### Finding the pressure that gives ZrTiO4 (P2_1/m) a chosen lattice parameter b

We want the pressure at which ZrTiO4 (P2_1/m) has a lattice parameter b of 3.38 Å, give or take 0.01 Å, and find it with PBE in GPAW 26.7.0. Only the settings 0, 2.5, 5 and 10 GPa are available for runs.

The first run, at 0 GPa, gives 3.44 Å.

The value so far is too high. Since pressure usually shortens the lattice parameters, the next run moves to 5 GPa, which gives 3.38 Å.

That is within the tolerance, and the search is complete.